### Target volume per atom among crystals that contain lanthanum

We want to find, among 11 crystals that contain lanthanum, one with a volume per atom of 34.717 Å³, give or take 1.000 Å³. Candidates are calculated one after another with MACE-MPA-0+D3(BJ) in MACE.

Below, each candidate is listed with its known mean atomic mass.

```
candidate	structure	mean atomic mass (u)
NaLaAu4O8	I-4	76.98
LaLuAl2O6	P-3m1	46.38
LaScAl2O6	R32	33.38
La2AsN	Imma	91.69
LaLuO3	I4/mcm	72.38
LaLuAl2O6	P4/mmm	46.38
CsLaTe2	R-3m	131.75
LaLu5Al2O12	Cm	62.99
La2ZnSiO6	P4/mmm	46.73
LaIn2PO6	P-3m1	49.55
LaY2ScO6	Cm	45.77
```

Among crystals that contain lanthanum, a higher mean atomic mass has mostly gone with a larger volume per atom in earlier results. We use this to choose the next candidate.

For La2ZnSiO6, the first candidate, the calculated volume per atom is 11.290 Å³. Since the value is too low, a crystal with a higher mean atomic mass comes next. That is La2AsN, at 91.69 u, and it yields 23.211 Å³. The result is too low. Choosing a higher mean atomic mass, we take CsLaTe2, whose mean atomic mass is 131.75 u, and get 42.575 Å³. Across three runs, nothing turned up. The results and the search rule together point to a mean atomic mass somewhere between 91.69 u and 131.75 u, and no remaining candidate has a value there. Of those calculated, CsLaTe2 came closest, with 42.575 Å³.